Among crystals of three elements, one crystal with the wanted transverse speed of sound

Which of 12 crystals of three elements has a transverse speed of sound of 2.6 km/s, within 0.1 km/s? The transverse speed of sound is calculated with rev-vdW-DF2 in VASP 6.6.1, one candidate at a time.

The following table lists the mean atomic mass of each candidate, which is already known.

| candidate | structure | mean atomic mass (u) |
|---|---|---|
| Cd2TeSe | P4/mmm | 108 |
| FeRu2Sn | Heusler | 94 |
| B3PN2 | Cm | 15 |
| AgAuS2 | C2/m | 92 |
| Pb4TeSe3 | Pm-3m | 149 |
| CoRu2Sn | Heusler | 95 |
| Ge2TeSe | P4/mmm | 88 |
| Ge2SeS | P4/mmm | 64 |
| ScNiSb | half-Heusler | 75 |
| HfPtSi | half-Heusler | 134 |
| Sr2MgS3 | P-3m1 | 49 |
| MgPb2S3 | P-3m1 | 89 |

Among crystals of three elements, a higher mean atomic mass has in earlier results mostly gone with a lower transverse speed of sound. The search makes use of this. For the first candidate, HfPtSi, the transverse speed of sound is found to be 2.4 km/s. Since the result is too low, Cd2TeSe is chosen next for its lower mean atomic mass of 108 u. The result is 1.9 km/s. Against the rule of thumb, Cd2TeSe lies further from the target. Other factors besides the mean atomic mass evidently play a part, and the search goes on. As the value is below the target, MgPb2S3 is tried next, having a lower mean atomic mass (89 u). It yields 2.3 km/s. Drawing a straight line through the two latest results gives a mean atomic mass of about 75 u. ScNiSb, with 75 u, is closest among those left and yields 3.2 km/s. From a straight line through the last two points, a mean atomic mass of about 84 u is expected to meet the target. Ge2TeSe comes closest at 88 u and gives 2.7 km/s. The crystal therefore meets the requirement, and the search stops after five runs.